We seek the pressure at which AlB3N4 (Pmm2) has a density of 2.545 g/cm³, to within 0.010 g/cm³, and we use PBE+D3(BJ) in Quantum ESPRESSO to find it. The setting must come from the list 0, 1, 2, 3 and 4 GPa, as these are the only values at which a run is possible.

We start the search at 0 GPa, which gives 2.317 g/cm³. The value so far is too low. Since pressure raises the density, the next run moves to 2 GPa, which gives 2.454 g/cm³.

Drawing a straight line through the last two results, we expect the target at about 3.3 GPa. The nearest setting we can use is 3 GPa, which yields 2.505 g/cm³. A linear estimate from the last two runs places the target near 3.8 GPa. We run at 4 GPa, the closest available setting, and obtain 2.550 g/cm³. After four runs, the setting 4 GPa yields 2.550 g/cm³ and so meets the target.